# Finding the pressure at which Ba2SrTi3O9 (Cmmm) reaches a given minimum direct gap

The task is to determine at which pressure the minimum direct gap of Ba2SrTi3O9 (Cmmm) comes to 3.873 eV within 0.010 eV. Each run is a GLLB-SC calculation in GPAW 26.7.0. The calculations were done on structures relaxed beforehand with a separate method, r2SCAN. The setting cannot be varied freely here, because results can be obtained at 0, 4, 8, 12 and 16 GPa and at no other values.

The first run, at 0 GPa, gives 3.851 eV. The first run sat at the very edge of the available settings, and its value came out too low. That leaves only one direction in which to move, so the next run uses 8 GPa. The result is 3.946 eV. Since the target falls between the values at 0 GPa and 8 GPa, we try 4 GPa, a setting in between, and obtain 3.901 eV. The settings 0 GPa and 4 GPa are neighbours among those available, and the target of 3.873 eV lies between their results, yet neither result falls within the tolerance. The closer of the two is 0 GPa, with 3.851 eV. A straight line drawn between the two results would reach the target at about 1.8 GPa.